Search among films with (11-20) faces that contain tellurium for a crystal with a specified work function

From 11 films with (11-20) faces that contain tellurium, a crystal with a work function of 4.491 eV, within 0.030 eV, was sought. Each candidate was calculated individually with PBEsol in Quantum ESPRESSO.

The mean nearest-neighbour distance of each candidate, known from earlier calculations, is listed below.

| candidate | crystal structure | film | mean nearest-neighbour distance (Å) |
|---|---|---|---|
| Hf5Te2Se3(11-20) | – | 9 Å, Te at the surface | 2.6976 |
| MnTe(11-20) | wurtzite | 8.9 Å | 2.6701 |
| CrTe(11-20) | NiAs type | 6.1 Å | 2.6953 |
| NiPtTe2(11-20) | R3m | 7.8 Å | 2.5146 |
| FeTe(11-20) | NiAs type | 4.0 Å | 2.5747 |
| PtTeS(11-20) | P3m1 | 9.6 Å | 2.4333 |
| PdTeSe(11-20) | P3m1 | 5.9 Å | 2.5186 |
| MnNiTe2(11-20) | R-3m | 5.7 Å | 2.5850 |
| CrPtTe2(11-20) | P-3m1 | 4.2 Å | 2.6494 |
| SnPb2Te2Se(11-20) | P-3m1 | 6.6 Å | 3.0134 |
| PdPtTe2(11-20) | R3m | 6.0 Å | 2.5902 |

Earlier results for films with (11-20) faces that contain tellurium had shown a tendency for those with a larger mean nearest-neighbour distance to have a smaller work function, and the search made use of this. The search began with CrTe(11-20), which gave 4.310 eV. The next candidate, CrPtTe2(11-20), was chosen for its smaller mean nearest-neighbour distance of 2.6494 Å, because the previous value was too low. It gave 4.487 eV. This crystal was therefore the one sought, and the search ended.